Among 13 crystals that contain sodium, the aim is to find a crystal with a bulk modulus of 16 GPa, within 1 GPa. The calculations use PBE in GPAW and treat one candidate at a time.

The table below collects the volume per atom of the candidates, as found in earlier calculations.

```
candidate                  volume per atom (Å³)
Na3AsSe4 (P-42_1c)                       25.772
Na2ClF (P4/mmm)                          18.715
KNa (CsCl type)                          53.447
Na3Li4AgS4 (P-43m)                       19.411
Na4Cl3F (Pm-3m)                          20.997
Na2Au3 (Immm)                            23.161
NaLi4Ag3Se4 (P-43m)                      21.005
NaAgBrCl (R3m)                           24.403
Na3Li3As2 (P3m1)                         21.099
NaLiSiH6 (F-43m)                          9.710
Na3BrCl2 (P-6m2)                         24.695
NaZnH3 (cubic perovskite)                 9.972
NaGaCd2 (F-43m)                          22.353
```

Since earlier results for crystals that contain sodium show that those with a larger volume per atom mostly have a lower bulk modulus, the volume per atom of each candidate offered a guide to where its bulk modulus would lie.

The first candidate is Na3Li4AgS4, and its bulk modulus comes out as 38 GPa. This is above the target, and Na3BrCl2 is chosen next for its larger volume per atom of 24.695 Å³. It yields 22 GPa. A straight line through the last two results puts the target at a volume per atom of about 26.677 Å³. Of the candidates left, Na3AsSe4 comes nearest (25.772 Å³), and it gives 19 GPa. The result is too high. Turning to a larger volume per atom, the next candidate is KNa (53.447 Å³), which gives 5 GPa. The search stops without a match. Based on the values obtained so far, a suitable crystal would need a volume per atom from 25.772 Å³ to 53.447 Å³, and no remaining candidate has one in that range. Of the crystals computed, Na3AsSe4 came nearest, with 19 GPa.